Target formation energy in crystals of space group I-42d that contain sulfur

Target: a formation energy of -0.23 eV/atom, within 0.04 eV/atom. Candidates: 14 crystals of space group I-42d that contain sulfur. Method: r2SCAN in the unnamed plane-wave code, one candidate at a time. For all candidates, the mean atomic mass is known in advance:

| candidate | mean atomic mass (u) |
|---|---|
| MgHgS2 | 72.3 |
| Mg2SeS | 39.9 |
| InAgS2 | 71.7 |
| InAuS2 | 94.0 |
| Hg2SeS | 128.1 |
| AlCuS2 | 38.7 |
| LiInS2 | 46.5 |
| NaInS2 | 50.5 |
| NaAlS2 | 28.5 |
| LiBS2 | 20.5 |
| GaAuS2 | 82.7 |
| AlAuS2 | 72.0 |
| ZnBeS2 | 34.6 |
| CdZnS2 | 60.5 |

The search relies on a rule for crystals of space group I-42d that contain sulfur. From earlier results, those with a higher mean atomic mass mostly show a higher formation energy.

The search begins with AlCuS2, which gives -0.99 eV/atom.

Too low. We pick a candidate with a higher mean atomic mass, InAuS2 (94.0 u). The result is -0.41 eV/atom.

Below the target, so we move to a higher mean atomic mass. Hg2SeS has 128.1 u and gives -0.24 eV/atom.

This is the one that was looked for. The search stops after three runs.